At which biaxial strain in the (11-20) plane does Nb4CN3 (P-3m1) reach a density of 8.23 g/cm³, within 0.01 g/cm³? This is determined by calculations with PET-MAD-S 1.6 in UPET 0.3.1. The permitted settings are -2.4, -1.6, -0.8 and 0 %. No other values can be requested.

Starting value: 8.13 g/cm³ at 0 %. -0.8 % is chosen next. The value so far is too low, and stretching a crystal usually lowers its density. The run with -0.8 % gives 8.23 g/cm³. This value meets the target within the tolerance, and the search is finished after two runs.